This search looks for the pressure that gives CdGeO3 (R-3c) a minimum direct gap of 1.6 eV, allowing 0.1 eV. All runs are done in SIESTA with LDA. For this search, runs are limited to 0, 5, 10 and 20 GPa.

A first calculation at 0 GPa gives 1.1 eV. Because the starting setting lies at the edge of the range and its result is too low, the remaining settings all lie on one side. Of these, 10 GPa is run next and yields 1.6 eV. This meets the target of 1.6 eV within the tolerance, and the search is complete after two runs.